Here we search 9 crystals that contain aluminium for one with a formation energy of -0.30 eV/atom, with a tolerance of 0.01 eV/atom. Each step is a PBEsol calculation in VASP 6.6.1 for a single candidate. From earlier calculations, we already know the volume per atom of each candidate. They are listed here.

```
candidate           volume per atom (Å³)
Al4CuPt (Cmmm)                     16.68
Al4GaInSb2As4 (Cm)                 25.60
AlGaBiP (Pmm2)                     25.47
ScTaAl2As2 (F222)                  16.66
Mn2AlB2 (Cmmm)                      8.84
AlRh (P3m1)                        14.24
Al4SbAsP2 (Cm)                     23.08
YSc3AlInAs6 (Pmm2)                 20.97
Al8C4S3O (R3m)                     14.81
```

Earlier results for crystals that contain aluminium show that those with a larger volume per atom mostly have a higher formation energy. We can use this to guide our choice.

First up is AlGaBiP, for which we obtain -0.09 eV/atom. We are above the target, so we go to YSc3AlInAs6, whose volume per atom of 20.97 Å³ is smaller. This gives -0.88 eV/atom. If the volume per atom and the result were linked by a straight line, the target would sit at about 24.27 Å³. We choose Al4SbAsP2, whose volume per atom of 23.08 Å³ is closest, and get -0.37 eV/atom. The search is now finished, and it has not found the crystal we were after. From the rule behind the search and the values computed so far, the volume per atom should fall between 23.08 Å³ and 25.47 Å³. Checking the remaining candidates shows that none of them is in this range. The nearest result came from Al4SbAsP2, at -0.37 eV/atom.